The band gap of BeTe (zinc blende) is to reach 2.193 eV within 0.007 eV. The biaxial strain in the (110) plane needed is found by calculations with SCAN in VASP 6.6.1. The available settings are limited to 0, +1.2, +2.4 and +3.6 %.

At 0 %: 2.245 eV. The first run used the extreme setting, and its value was too high, so only settings on one side remain. Next is +2.4 %, giving 2.139 eV.

A straight line through the last two runs reaches the target at about +1.2 %. The nearest available setting, +1.2 %, gives 2.188 eV. The search is complete after three runs, as this result lies within tolerance.